This section determines the strain along [111] under uniaxial stress at which BaTiO3 (cubic perovskite) attains a mean nearest-neighbour distance of 2.1562 Å, within 0.0005 Å, using PBEsol calculations carried out in SIESTA. Calculations are available at -1, 0, +1 and +2 % and at no other settings.

Starting at 0 % gives a value of 2.1544 Å.

The value so far is too low. Since stretching a crystal usually moves its atoms apart, the next setting is +1 %, which gives 2.1562 Å.

With 2.1562 Å at +1 %, the target of 2.1562 Å is reached within the tolerance. The search took two runs.